Search over pressure for a target volume per atom of BaPbSO2 (P4/mmm)

This search looks for the pressure that gives BaPbSO2 (P4/mmm) a volume per atom of 19.468 Å³ ± 0.060 Å³. The runs are made with PET-OMat-S in UPET. Runs are possible only at 0, 1.5, 3 and 4.5 GPa.

The search starts at 0 GPa. The result is 20.664 Å³.

So far the value is too high. It is known that pressure lowers the volume per atom. This points to 3 GPa as the next setting. The result is 19.841 Å³.

Joined by a straight line, the last two runs reach the target at about 4.4 GPa. So the next run is at 4.5 GPa, the nearest setting available. It gives 19.492 Å³.

This is within the tolerance. The search ends.